# Finding the share of Ba replaced by Sr at which Ba (bcc) reaches a target Grüneisen parameter

We look for the share of Ba replaced by Sr at which Ba (bcc) has a Grüneisen parameter of 0.94. A difference of 0.02 is allowed. The runs use PBEsol in VASP. The choice is limited to 0, 25, 50, 75 and 100 %. A run at a setting in between is not possible.

We begin with 0 % and obtain 0.74. The first setting lies at the end of the range. Its value is too low. So the search continues on the one side that is left, with 25 %. This gives 0.79. We draw a straight line through the last two results. It meets the target near 100 %. We run at 100 %, the closest setting, and get 1.18. The linear estimate from the last two runs is about 54 %. The closest setting we can use is 50 %. There the result is 0.93. This meets the target. The search is over after four runs.

Each run is shown below, in the order in which it was made.

<table>
<tr><th>share replaced (%)</th><th>Grüneisen parameter at 300 K</th></tr>
<tr><td>0</td><td>0.74</td></tr>
<tr><td>25</td><td>0.79</td></tr>
<tr><td>100</td><td>1.18</td></tr>
<tr><td>50</td><td>0.93</td></tr>
</table>